This search uses r2SCAN in VASP to find out at which pressure the lattice parameter a of Sc2GaN3 (Immm) comes to 3.0823 Å, within 0.0040 Å. For this, the options are 0, 5, 10 and 20 GPa, with nothing outside that list.

First up is 0 GPa, giving 3.1246 Å.

So far the result is too high, and pressure usually shortens the lattice parameters. That points to 5 GPa, and the run there gives 3.1038 Å.

A straight line through the last two runs reaches the target at about 10.2 GPa. The nearest available setting is 10 GPa, which gives 3.0848 Å.

This result is within tolerance, and the search is done.